**Finding a specified density among crystals that contain zinc**

The question is which of 11 crystals that contain zinc has a density of 4.3 g/cm³, within 0.1 g/cm³. We calculate the density for one candidate at a time, with MACE-MPA-0 in MACE 0.3.16. For every candidate, the mean atomic mass is known beforehand. It is given in the following table.

```
candidate            mean atomic mass (u)
TiZnCu2S4 (I-4)                      46.1
ZnGeO3 (R-3c)                        37.2
ZrZn4As2N2 (P4/mmm)                  59.0
Sc2ZnPbO6 (P-6m2)                    45.8
Mg3Zn4O7 (R3m)                       31.9
MgZnSeS (R3m)                        50.2
ZnCd2Hg2Te5 (R3m)                   132.9
Zn6SnO7 (Imm2)                       44.5
Zn2SnO4 (spinel)                     44.8
LaZn (CsCl type)                    102.1
ZnHg3Se4 (Cm)                       122.9
```

Among crystals that contain zinc, a higher mean atomic mass mostly goes with a higher density, as earlier results show. We use this to choose which candidate to calculate. The first calculation, for LaZn, gives 6.4 g/cm³. The result is above the target. We therefore choose a candidate with a lower mean atomic mass, namely ZnGeO3 (37.2 u), and obtain 5.3 g/cm³. Too high. The next candidate should have a lower mean atomic mass, so we take Mg3Zn4O7, whose mean atomic mass is 31.9 u. Result: 4.3 g/cm³. This crystal is therefore the one we were looking for, and the search ends after three runs.